The question is which of 9 crystals of space group P-4m2 has a minimum direct gap of 2.831 eV, within 0.060 eV. The minimum direct gap is calculated for one candidate at a time with PBEsol in PySCF.

The table below gives the known mean atomic mass of every candidate.

| candidate | mean atomic mass (u) |
|---|---|
| CsNaMgSe2 | 67.63 |
| CsRbMgSe2 | 80.12 |
| ScAlN2 | 24.99 |
| LaNbO4 | 49.30 |
| CsKMgSe2 | 70.85 |
| Al3InAs2P2 | 50.94 |
| YNbO4 | 40.97 |
| TaAlO4 | 45.32 |
| HfGeO4 | 52.52 |

For crystals of space group P-4m2, the minimum direct gap is mostly smaller where the mean atomic mass is higher, according to earlier results. This relation informs the selection.

The first crystal taken up is Al3InAs2P2, and its minimum direct gap is found to be 1.225 eV. This is below the target, so a crystal with a lower mean atomic mass is taken next. The choice is ScAlN2, whose mean atomic mass is 24.99 u, and it gives 2.823 eV. The crystal thus meets the target of 2.831 eV, and the search concludes.